Calculations with PBEsol in VASP 6.6.1 determine the strain along [111] under uniaxial stress at which the density of Mg3ZnO4 (Pm-3m) comes to 4.41 g/cm³, within 0.01 g/cm³. The accessible settings are limited to -1.2, 0, +1.2 and +2.4 %.

At 0 %, the first result is 4.44 g/cm³.

The current value is too high. It is known that stretching a crystal usually lowers its density, so the search moves to +1.2 % and obtains 4.41 g/cm³. This meets the target within the tolerance, and no further runs are needed.